At which isotropic strain does the minimum direct gap of MgS (rock salt) come to 4.87 eV, within 0.04 eV? This is answered by r2SCAN calculations carried out in the unnamed code. Runs are restricted to -3, -2.5, -2, -1.5, -1, -0.5 and 0 %, and no other settings can be used.

At 0 %, a value of 4.64 eV is obtained. The opening run at the outermost setting gave too low a value. The search was accordingly continued on the only side left, with -1.5 %, for which 5.03 eV was obtained. A linear estimate from the last two runs puts the target near -0.88 %. At -1 %, the closest setting available, 4.90 eV is obtained. The target of 4.87 eV is thus met within the tolerance, and the search is concluded after three runs.